SrTiO3 (cubic perovskite) and strain along [111] under uniaxial stress: a step-by-step search for a wanted transverse strain

Our question is at what strain along [111] under uniaxial stress the transverse strain of SrTiO3 (cubic perovskite) reaches -0.528 %, allowing a tolerance of 0.060 %. To answer it, we run calculations with PBEsol in SIESTA 5.4.2. Only -2.4, -1.2, +1.2 and +2.4 % are available as settings for the runs, and any answer must be chosen from among them.

A first run at -1.2 % gives us 0.285 %.

With a value that is too high, we can use what physics tells us to pick the next setting. In this case a crystal that is stretched in one direction usually shrinks across it, which points toward +2.4 %, and that setting gives -0.546 %.

The result lies within the tolerance, which means the search is finished. Reaching -0.528 % took two runs.

For a more precise answer, interpolation between the runs puts exactly -0.528 % at about +2.32 %.